Among 11 crystals of space group Cm, I looked for one with a volume per atom of 13.06 Å³ (within 0.50 Å³), calculating the candidates one after another with r2SCAN+rVV10 in the unnamed plane-wave code.

For all candidates the mean atomic mass is known in advance, as shown in the following table.

<table>
<tr><th>candidate</th><th>mean atomic mass (u)</th></tr>
<tr><td>TaMoSe4</td><td>98.80</td></tr>
<tr><td>W3Te5Se</td><td>140.94</td></tr>
<tr><td>Sc4Te2Se3S</td><td>70.40</td></tr>
<tr><td>AgCNO</td><td>37.47</td></tr>
<tr><td>ZrSiC2</td><td>35.83</td></tr>
<tr><td>WMoTe4</td><td>131.70</td></tr>
<tr><td>W3Te5S</td><td>135.73</td></tr>
<tr><td>GeSnPb6Se8</td><td>129.14</td></tr>
<tr><td>W3Te5O</td><td>133.95</td></tr>
<tr><td>Co7PtSiGe7</td><td>71.51</td></tr>
<tr><td>Al3B4N7</td><td>15.87</td></tr>
</table>

In earlier results for crystals of space group Cm, those with a higher mean atomic mass have mostly had a larger volume per atom as well, and this guides the choice here. Starting with W3Te5O, the calculation gives 24.27 Å³. Being too high, this calls for a candidate with a mean atomic mass that is lower. Co7PtSiGe7, at 71.51 u, gives 13.00 Å³. This crystal fits the requirement, so no further candidates need to be checked.